### Selecting from crystals that contain hydrogen by linear thermal expansion coefficient at 300 K

Task: among 10 crystals that contain hydrogen, identify one whose linear thermal expansion coefficient at 300 K is 6.71 ×10⁻⁶/K to within 1.00 ×10⁻⁶/K. The linear thermal expansion coefficient at 300 K is obtained with PBEsol calculations in Quantum ESPRESSO, one crystal at a time.

For reference, earlier calculations provide the bulk modulus of every candidate:

```
candidate      structure  bulk modulus (GPa)
Sr2RuH6            Fm-3m                  52
K4H3Cl             Pm-3m                  17
Ca2RuH6            Fm-3m                  62
BaH2            fluorite                  31
VH2             fluorite                 191
BaAlGeH             P3m1                  51
Ba2SrAl3Ge3H3         R3                  51
Mg4H5F3             Imm2                  64
ScH2            fluorite                 103
KHF2              I4/mcm                  29
```

In earlier results for crystals that contain hydrogen, the bulk modulus and linear thermal expansion coefficient at 300 K mostly move in opposite directions, a higher bulk modulus going with a smaller linear thermal expansion coefficient at 300 K. This shapes the choice.

1. Starting with Mg4H5F3, the calculated linear thermal expansion coefficient at 300 K is 8.39 ×10⁻⁶/K.
2. Too high. We therefore take ScH2, whose bulk modulus is higher (103 GPa), and obtain 6.10 ×10⁻⁶/K.

That matches the target within the tolerance, and the search is complete after two runs.